The aim was to find the pressure for which Cs2TlNiF6 (Fm-3m) has a volume per atom of 14.7 Å³, to a tolerance of 0.1 Å³. Calculations were carried out with LDA in VASP. Runs are available at 0, 5, 10 and 15 GPa and at no other settings.

We began at 0 GPa, which yielded 16.5 Å³. The current result was too high, and given that pressure lowers the volume per atom, the appropriate next setting was 5 GPa. This run returned 15.4 Å³. The last two results, joined by a straight line, point to about 8.2 GPa. A calculation at the nearest available setting, 10 GPa, gave 14.7 Å³. The result is within the tolerance, and no further runs were needed. In total the search took three runs.